Which of 9 crystals of space group Pm that contain arsenic has a mean nearest-neighbour distance of 2.614 Å, within 0.008 Å? Candidates were calculated one after another with r2SCAN in VASP 6.6.1.

For every candidate, the mean atomic mass is available beforehand, as listed below.

| candidate | mean atomic mass (u) |
|---|---|
| AlIn5As5N | 82.5 |
| Al3GaSb3As | 73.9 |
| Al6SbAs2P3 | 43.9 |
| Al2GaInSb3As | 84.8 |
| Al2GaIn3As6 | 76.5 |
| ScAlGaInAs4 | 69.5 |
| AlIn7Sb3As2P3 | 89.9 |
| Ga2In2Sb3As | 101.2 |
| Al2In2AsN3 | 50.1 |

Guided by earlier results for crystals of space group Pm that contain arsenic, candidates were chosen on the basis that a higher mean atomic mass mostly goes with a larger mean nearest-neighbour distance among them. The first candidate, Al3GaSb3As, gives a mean nearest-neighbour distance of 2.571 Å. With the value below the target, we turned to Al2GaIn3As6, whose mean atomic mass is higher at 76.5 u, giving 2.497 Å. Contrary to expectation, Al2GaIn3As6 brought the result further away. Other factors besides the mean atomic mass play a role, and the search goes on. Next, AlIn7Sb3As2P3 was chosen for its higher mean atomic mass of 89.9 u, since the previous value was too low. It yields 2.572 Å. From the last two results, a straight line meets the target at a mean atomic mass of roughly 97.4 u. Among those left, Ga2In2Sb3As is nearest with 101.2 u, and its result is 2.611 Å. No other candidates were needed, because this crystal meets the target of 2.614 Å within the tolerance.